Calculations with PET-OMat-S in UPET 0.3.1 are used to find the pressure at which the lattice parameter c of Si3Ge (C2/m) comes to 6.718 Å, to within 0.005 Å. Calculations are available only at 0, 1, 2, 3 and 4 GPa.

Initially, a run is made at 0 GPa. It returns 6.770 Å. Pressure usually shortens the lattice parameters, as is known. As the value so far is too high, the search continues with 1 GPa, which produces 6.743 Å. A straight line through the last two runs reaches the target at about 1.9 GPa. The nearest available setting lies at 2 GPa, where the result is 6.717 Å. The result meets the target of 6.718 Å within the tolerance, so the search stops after three runs.